For SiGeN2O (P2_1), the biaxial strain in the (100) plane is sought at which the minimum direct gap equals 3.707 eV within a tolerance of 0.030 eV. The minimum direct gap is calculated with PBE using GPAW. Calculations are available only at -2, -1, 0, +1 and +2 %.

The first run, at 0 %, gives 3.563 eV. This is below the target. As a single run does not show which direction to take, a second run is made at +1 %. It gives 3.414 eV. A straight line through the two most recent results suggests the target near −1.0 %. The closest available setting is at −1 %, and there the value is 3.687 eV. The value is thus close enough to the target of 3.707 eV, and the search concludes.

The table below summarises every run described above, in the sequence in which it was performed.

| strain (%) | minimum direct gap (eV) |
|---|---|
| 0 | 3.563 |
| 1 | 3.414 |
| −1 | 3.687 |